The question for LaPb3 (Cu3Au type) is which share of Pb replaced by Sn puts its Debye temperature at 162 K, allowing 3 K either way. We find out with PET-OMAD-S calculations in UPET. Only the settings 0, 33.3, 66.7 and 100 % were available for the calculations.

The first run, at 66.7 %, gives 145 K.
The value is below the target. With only one run we cannot tell which direction helps, so we try 33.3 % as well, which gives 118 K.
A linear estimate from the last two runs puts the target near 88 %, so we run at 100 %, the closest setting available, and get 164 K.
The result is within the tolerance, so the search is complete after three runs in total.